Adjusting biaxial strain in the (001) plane to reach a set in-plane stress for NiPt3Si4 (Pm)

The aim is to find the biaxial strain in the (001) plane at which the in-plane stress of NiPt3Si4 (Pm) comes to -3.609 GPa, within 0.600 GPa, using PBE calculations in VASP. Calculations can be carried out only at the following settings: -2.4, -1.2, +1.2 and +2.4 %.

A first run at +1.2 % yields 2.949 GPa. It is known that more stretching needs more tensile stress. With the current value too high, the search moves to -2.4 %, and the run returns -6.647 GPa.

Using a straight line through the last two runs, the estimate is about -1.3 %. The nearest setting, -1.2 %, yields -3.219 GPa. This meets the target of -3.609 GPa within the tolerance, and no further runs are needed after three runs.

Listed in the following table are all runs, in the order they were made.

| strain (%) | in-plane stress (GPa) |
|---|---|
| 1.2 | 2.949 |
| -2.4 | -6.647 |
| -1.2 | -3.219 |